## Finding a crystal with a given band gap among crystals that contain selenium

The aim was to find, among 12 crystals that contain selenium, one whose band gap is 1.381 eV to within 0.070 eV, calculating candidates one after another with PBEsol in Quantum ESPRESSO.

The table gives the known mean atomic mass of every candidate.

```json
[
  {"candidate": "MgSe (P4_2/mnm)", "mean atomic mass (u)": 52},
  {"candidate": "MgZn3Se4 (P3m1)", "mean atomic mass (u)": 67},
  {"candidate": "Cd7Se6S (Imm2)", "mean atomic mass (u)": 92},
  {"candidate": "Mg2SnSe2O2 (Cm)", "mean atomic mass (u)": 51},
  {"candidate": "Hg2PbTeSe2 (Immm)", "mean atomic mass (u)": 149},
  {"candidate": "Zn5Te2SeS2 (R3m)", "mean atomic mass (u)": 73},
  {"candidate": "Ba3SrTaNbSe9 (P3m1)", "mean atomic mass (u)": 99},
  {"candidate": "Pd7Se2 (P2_1/c)", "mean atomic mass (u)": 100},
  {"candidate": "Sn6Te3SeS4 (P1)", "mean atomic mass (u)": 93},
  {"candidate": "Zn4PbSe5 (I4/mmm)", "mean atomic mass (u)": 86},
  {"candidate": "BeCdSeS (R3m)", "mean atomic mass (u)": 58},
  {"candidate": "Pd4Te3SeS4 (P1)", "mean atomic mass (u)": 85}
]
```

In earlier results for crystals that contain selenium, the band gap was mostly smaller where the mean atomic mass was higher. The search uses this as a guide.

Starting with Hg2PbTeSe2, we obtain 0.000 eV. Since the result is too low, we chose Pd7Se2, whose mean atomic mass is lower at 100 u, and obtained 0.000 eV. The value is below the target, and the next candidate therefore has a lower mean atomic mass. For BeCdSeS, with 58 u, the result is 1.831 eV. The last two results, taken on a straight line, call for a mean atomic mass near 68 u, and the best match remaining, MgZn3Se4 with 67 u, gives 1.415 eV. This is within the tolerance, so the crystal sought has been found after four runs.